The goal is to find the share of In replaced by Sc that brings the longitudinal speed of sound of NaInS2 (R-3m) to 5.971 km/s, with a tolerance of 0.070 km/s. Each run is a PET-OMAD-S calculation in UPET 0.3.1. Keep in mind that runs exist for 0, 33.3, 66.7 and 100 % only.

The calculation at 66.7 % comes out at 5.381 km/s.

That is too low. One run does not show which way to go, so the second run is at 0 %. It gives 4.635 km/s.

This step took us further from the target, so we go to the other side, to 100 %, and get 5.989 km/s.

The result is within the tolerance, and the search is finished after three runs.

By interpolation, the setting for exactly 5.971 km/s is about 99.0 %.